Calculations with PET-MAD-S 1.6 in UPET are used to establish the biaxial strain in the (100) plane that gives AlCu (C2/m) an in-plane stress of -5.94 GPa, to within 0.60 GPa. The available settings are restricted to -2.4, -1.2, +1.2 and +2.4 %.

Starting at +1.2 %, the calculation yields 2.77 GPa.

A value that is too high has been obtained up to this point. Given that more stretching needs more tensile stress, the next run is made at -1.2 %. The result is -2.89 GPa.

From a straight line through the two latest points, the target is expected at about -2.5 %. A run at -2.4 %, the nearest possible setting, gives -5.67 GPa.

The result agrees with the target, -5.94 GPa, to within the tolerance. The search is therefore stopped.